We want the biaxial strain in the (110) plane at which AlRu (CsCl type) has a Fermi velocity of 5.541 ×10⁵ m/s, give or take 0.010 ×10⁵ m/s. To find it we run PBEsol calculations with Quantum ESPRESSO. We're limited here, because the only settings available for a run are -1.6, -0.8, 0, +0.8 and +1.6 %.

First we try -0.8 %. That gives 5.749 ×10⁵ m/s. Too high, but one run alone doesn't show the direction, so we try -1.6 % next and get 5.812 ×10⁵ m/s. Following a straight line through the last two results lands us near +1.84 %. Running at the closest setting, +1.6 %, we get 5.534 ×10⁵ m/s. That is within the tolerance of the target, so the search stops here.